## Finding the strain along [001] under uniaxial stress that brings SiO2 (rutile) to a chosen mean nearest-neighbour distance

We look for the strain along [001] under uniaxial stress that brings the mean nearest-neighbour distance of SiO2 (rutile) to 1.796 Å, within 0.001 Å, using PBE calculations in GPAW. Only the settings 0, +0.75, +1.5 and +2.25 % are available for calculation.

At +0.75 %, the calculation returns 1.789 Å.

So far the result is too low, and physics points the way: stretching a crystal usually moves its atoms apart. The search therefore tries +2.25 % and obtains 1.803 Å.

A linear estimate places the target around +1.50 %. We take the nearest setting, +1.5 %, and obtain 1.796 Å.

That meets the target of 1.796 Å within the tolerance, so no further runs are needed.

Here are all the runs, in the order they were made.

| strain (%) | mean nearest-neighbour distance (Å) |
|---|---|
| 0.75 | 1.789 |
| 2.25 | 1.803 |
| 1.5 | 1.796 |